The question for TiRuBi2O6 (C2/m) is at which pressure its change in volume per atom reaches -8.0 %, within 0.3 %. We answer it with PBEsol calculations in VASP 6.6.1. The available settings are 4, 8, 12 and 16 GPa, and any answer must come from this list.

The first run, at 12 GPa, gives -6.4 %. Too high, and with one run we do not know in which direction to change the setting. The second run, at 8 GPa, gives -4.6 %. Taking a straight line through the last two runs, we expect the target near 15.6 GPa. The run at 16 GPa, the nearest setting available, gives -8.0 %. That result falls inside the tolerance, and the search ends after three runs.